# The share of K replaced by Na at which KHS (Pmc2_1) reaches a target onset of strong absorption

At which share of K replaced by Na does the onset of strong absorption of KHS (Pmc2_1) come to 7.93 eV, within 0.01 eV? Calculations with TASK, run in VASP, are used to find out. These calculations start from structures that had already been relaxed with PBEsol. The settings open to calculation are limited to 0, 25, 75 and 100 %.

Starting at 75 %, the result is 7.72 eV.

As the result is too low and the direction is not yet known, a further run is made at 25 %. This gives 7.82 eV.

The last step went the right way but not far enough, so the next run is at 0 %. It gives 7.93 eV.

That is close enough to the target of 7.93 eV, and the search stops after three runs.